## The volume per atom of Ga2InBi2Sb (P3m1) as a function of biaxial strain in the (0001) plane, with a search for a target value

For Ga2InBi2Sb (P3m1), I want the biaxial strain in the (0001) plane that puts the volume per atom at 32.421 Å³, within 0.050 Å³. The runs use PBEsol in Quantum ESPRESSO. Runs were possible only at -0.75, 0, +0.75 and +1.5 %, so the answer is limited to these settings.

Starting at +1.5 %, I get 33.410 Å³. So far the result is too high, and stretching a crystal usually gives it more volume. I therefore tried +0.75 % next and got 33.067 Å³.

From a straight line through the last two points, the target should lie at about -0.66 %. The closest setting I can use is -0.75 %, and it gives 32.395 Å³. It meets the target of 32.421 Å³ within the tolerance, so I made no further runs.